**Tuning the electron affinity of Ge (diamond) through the thickness of a hydrogen-capped film with (111) faces**

For Ge (diamond), we look for the thickness of a hydrogen-capped film with (111) faces that brings the electron affinity to 4.001 eV, allowing a deviation of 0.007 eV, and we do so by running HSEsol calculations in VASP 6.6.1. The crystal structures used here had been relaxed beforehand with PBE. The calculations, however, can be carried out only at 6.7, 10, 13.3 and 16.6 Å, so any answer has to come from among these settings.

Our first run is made at 13.3 Å and returns 3.974 eV. The value is below the target, but from one run alone we cannot tell in which direction to go. A second run at 16.6 Å gives 4.002 eV. Since this is within the tolerance of the target, the search ends at this point.